The question for this part of the work was at what share of Se replaced by Te the maximum zone-centre vibration frequency of GaAuGeSe4 (I-4) comes to 221.42 cm⁻¹, within 0.70 cm⁻¹. We answered it with MACE-MPA-0 calculations in MACE 0.3.16. The set of settings we were able to run comprises 25, 50, 75 and 100 % and nothing else.

At 50 %, the first calculation returned 223.04 cm⁻¹. Since the value was above the target and one run alone gave no indication of direction, we tried 25 % next and obtained 228.44 cm⁻¹. That step was in the wrong direction, and turning to the other side at 100 % gave 194.11 cm⁻¹.

Since the results at 50 % and 100 % bracket the target, the next run was placed at 75 %, in between, and gave 221.41 cm⁻¹. That is close enough to the target of 221.42 cm⁻¹, and no further runs were needed. The runs suggest, by interpolation, that the precise value of 221.42 cm⁻¹ would be obtained at around 74.8 %.